Finding the biaxial strain in the (0001) plane that sets the band gap of LiF (wurtzite)

For LiF (wurtzite), the biaxial strain in the (0001) plane is changed until the band gap is 7.357 eV, within 0.020 eV. All runs are done with LDA (VWN) in FLEUR. The structures used here were relaxed with PBEsol before these calculations were made. Only the values -2, -1, 0, +1 and +2 % can be sampled in the calculations.

The search begins at −2 %, which gives 7.638 eV. Run one used the outermost setting, and the value came out too high. The remaining settings are all on one side. The search moved to −1 %. This run gave 7.537 eV.

The last two runs, joined by a straight line, point to about +0.8 %. At +1 %, the nearest available setting, the result is 7.359 eV. The value is within the tolerance. No further runs are needed. The search took three runs.